### Finding the strain along [11-20] under uniaxial stress that sets the band gap of ScAl2In3N6 (P31m)

This search looks for the strain along [11-20] under uniaxial stress at which the band gap of ScAl2In3N6 (P31m) comes to 1.36 eV, within 0.01 eV. Each run uses AM05 in SIESTA 5.4.2. Only the values -2.4, -1.6, -0.8 and 0 % can be sampled in the calculations.

We start at 0 %. The result is 1.39 eV. Run one used the outermost setting, and the value came out too high. The remaining settings are all on one side. The search moved to -1.6 %. This run gave 1.32 eV. A linear estimate from the last two runs puts the target near -0.69 %. The closest setting is -0.8 %. It gives 1.36 eV. This value is close enough to the target. The search is complete after three runs.

The following table gives all runs above, in the sequence in which they were made.

```json
[
  {"strain (%)": 0, "band gap (eV)": 1.39},
  {"strain (%)": -1.6, "band gap (eV)": 1.32},
  {"strain (%)": -0.8, "band gap (eV)": 1.36}
]
```